We look for the thickness of a film with (10-10) faces that gives AlP (wurtzite) an ionisation energy of 6.167 eV, within 0.003 eV, using HSE06@PBE calculations in GPAW 26.7.0. The structures themselves come from an earlier relaxation with PBEsol. The available runs cover 6.7, 10, 13.4 and 16.7 Å and nothing in between.

At 16.7 Å, the first calculation yields 6.158 eV. The search began at one boundary of the settings, where the value proved too low. Moving to the only side left, it tries 13.4 Å and finds 6.165 eV. The value meets the target of 6.167 eV within the tolerance. The search is complete after two runs.